For SrFeCO2 (P4/mmm), the density should reach 5.520 g/cm³, give or take 0.008 g/cm³. The setting varied is the strain along [001] under uniaxial stress, and each run uses PBEsol in GPAW 26.7.0. Runs are available only at the following settings: -4.5, -3, -1.5 and 0 %.

The search starts at 0 %, which gives 5.413 g/cm³.

So far the result is too low. It is known that stretching a crystal usually lowers its density, which points the search toward -3 %. That run gives 5.519 g/cm³.

That falls within the tolerance, which completes the search in two runs.